Selection from crystals that contain aluminium by formation energy

To identify which of 12 crystals that contain aluminium reaches a formation energy of -0.408 eV/atom within 0.090 eV/atom, the formation energy is calculated candidate by candidate with PBEsol as implemented in VASP 6.6.1.

For each candidate, the volume per atom obtained in earlier calculations is given in the table below.

| candidate | structure | volume per atom (Å³) |
|---|---|---|
| LiTaAlP3 | Ama2 | 19.329 |
| Y2Sc2AlN5 | R-3m | 11.839 |
| ScAl4BN6 | P3m1 | 10.346 |
| Al2Ag2SeS3 | C2 | 21.453 |
| LaScAlBiO6 | I-4 | 11.788 |
| AlIn4As5 | R3m | 27.125 |
| Al5InAs5P | Pm | 23.284 |
| AlGa2SbAs2 | Pmn2_1 | 24.636 |
| Y2Al3InN6 | C2/m | 10.983 |
| Zn3AlPd2Pt2 | Fmm2 | 13.914 |
| Li2LaAlO4 | C2/m | 12.622 |
| HfAlCu2 | Heusler | 14.425 |

For crystals that contain aluminium, it is known from earlier results that the formation energy is mostly higher where the volume per atom is larger. This relation served as a guide in the search. For AlGa2SbAs2, the first crystal calculated, the formation energy comes out as -0.257 eV/atom. To lower the result, a crystal with a smaller volume per atom is selected: Al5InAs5P (23.284 Å³). Its calculation yields -0.399 eV/atom. This crystal is therefore the one that was sought, and the search was concluded after two runs.